Question: what biaxial strain in the (0001) plane gives AlGa5N6 (P31m) a minimum direct gap of 2.08 eV, within 0.03 eV? Runs at several settings with PBEsol in VASP answer it. Possible runs are restricted to the settings 0, +1.5, +3 and +4.5 %.

The first run, at 0 %, gives 2.26 eV. Next run: +1.5 %, which gives 2.08 eV. It was chosen because the first run used a setting at one end of the range and gave too high a value, so all remaining candidates lie on one side. The result falls within the tolerance. No further runs are needed.